For LuAgSe2 (P2_12_12_1), the strain along [100] under uniaxial stress was sought at which the density equalled 7.601 g/cm³ to within 0.006 g/cm³. All runs used r2SCAN in VASP 6.6.1. No runs could be made outside the settings -1.2, 0, +1.2 and +2.4 %.

The first run, at -1.2 %, gave 7.676 g/cm³.

It was known that stretching a crystal usually lowers its density. As the current value was too high, the search moved to +1.2 %, which gave 7.597 g/cm³. The result met the target of 7.601 g/cm³ within the tolerance, so no further runs were made.